We want the pressure at which WMoN2 (P-6m2) has a lattice parameter c of 17.171 Å. A tolerance of 0.010 Å is allowed. The runs use PET-OMat-S in UPET. The setting is limited to a fixed set. It can take 0, 5, 10 and 20 GPa, and nothing in between.

At 0 GPa, the first run gives 17.443 Å.
The value so far is too high. Since pressure usually shortens the lattice parameters, the next setting is 5 GPa. It gives 17.370 Å.
The linear estimate from the last two runs is about 18.6 GPa. We take 20 GPa, the closest available setting. The result is 17.174 Å.
That is close enough to 17.171 Å. We stop here.